### Finding the pressure that gives TaVO5 (Cmmm) a chosen change in volume per atom

We want the change in volume per atom of TaVO5 (Cmmm) at -1.02 %, within 0.20 %. Calculations with PBEsol in the unnamed code tell us which pressure achieves this. Runs are available at 1.5, 3, 4.5 and 6 GPa and at no other setting, so the answer must be one of these.

We begin at 3 GPa, which gives -2.10 %.

That is too low, and one run does not show which way to go, so we try 6 GPa. It gives -4.15 %.

The last two runs, joined by a straight line, put the target at about 1.4 GPa. We take 1.5 GPa as the nearest setting and find -1.07 %.

The result matches -1.02 % within the tolerance, which ends the search.